Determination of the thickness of a film with (110) faces at which CdSe (zinc blende) attains a prescribed minimum direct gap

For CdSe (zinc blende), the thickness of a film with (110) faces is sought at which the minimum direct gap equals 1.904 eV within a tolerance of 0.040 eV. The calculations are done with LDA in CP2K 2026.2. Only the settings 4.3, 6.5, 8.6 and 10.8 Å are available for the runs.

A first run is made at 6.5 Å. It gives 1.446 eV. This value is too low. Since a single run does not show in which direction to move, a second run is made at 10.8 Å. It gives 1.167 eV.

The direction of the last step was wrong. The next run, at 4.3 Å on the other side, gives 1.912 eV. This lies within the tolerance of the target value, and no further runs are needed.